### ZrWC (P3m1): adjusting biaxial strain in the (11-20) plane to reach a prescribed Fermi velocity

The question addressed is which biaxial strain in the (11-20) plane brings the Fermi velocity of ZrWC (P3m1) to 2.206 ×10⁵ m/s, within 0.010 ×10⁵ m/s. Answers are obtained from RPBE calculations carried out in VASP. The crystal structures used in these calculations had previously been relaxed with r2SCAN. Within this study, a crystal can be evaluated at -2.25, -1.5, -0.75 and 0 % only.

The search begins at 0 %, where the result is 2.051 ×10⁵ m/s. The initial calculation was made at an extreme setting and produced a value below the target. This leaves only settings on one side, and the search proceeds to −0.75 %, for which the result is 2.127 ×10⁵ m/s. Drawing a straight line through the two most recent points, one expects the target at roughly −1.53 %. The run at −1.5 %, the nearest available setting, gives 2.212 ×10⁵ m/s. This agrees with the target of 2.206 ×10⁵ m/s within the tolerance, and the search ends after three runs.

The table that follows lists each of the runs described above, ordered as they were performed.

| strain (%) | mean Fermi velocity (×10⁵ m/s) |
|---|---|
| 0 | 2.051 |
| −0.75 | 2.127 |
| −1.5 | 2.212 |